Searching films that contain gallium for a target electron affinity

Sought: a crystal among 11 films that contain gallium with an electron affinity of 3.89 eV, to within 0.03 eV. Calculations use PBEsol in VASP, one candidate after another.

From earlier calculations, the band gap of every candidate is already known.

| candidate | crystal structure | film | band gap (eV) |
|---|---|---|---|
| GaIn2P3(11-20) | P3m1 | 8.1 Å | 1.3 |
| GaCu2BS4(100) | I-4 | 5.1 Å | 0.9 |
| GaIn2Sb2As(100) | Imm2 | 8.8 Å | 0.7 |
| Ga6As5P(010) | Cm | 6.0 Å | 0.2 |
| GaN(110) | zinc blende | 7.9 Å | 1.5 |
| Al2GaInP4(11-20) | R3m | 9.8 Å | 1.0 |
| SrLaGaO4(100) | I4mm | 5.8 Å | 2.2 |
| Ga3Sb2As(100) | Imm2 | 4.2 Å | 1.1 |
| AlGa2In2As5(100) | Imm2 | 8.2 Å | 0.9 |
| Ga2In2AsPN2(11-20) | – | 7 Å, P at the surface | 0.2 |
| Al4GaAsP4(010) | Cm | 3.9 Å | 2.0 |

The choice rests on earlier results for films that contain gallium, in which a larger band gap mostly comes with a smaller electron affinity.

Calculated first, Ga2In2AsPN2(11-20) gives an electron affinity of 4.45 eV. That is too high, so a crystal with a larger band gap comes next: GaIn2Sb2As(100), with 0.7 eV. It gives 3.87 eV. This crystal is the one that was looked for, so the search ends here.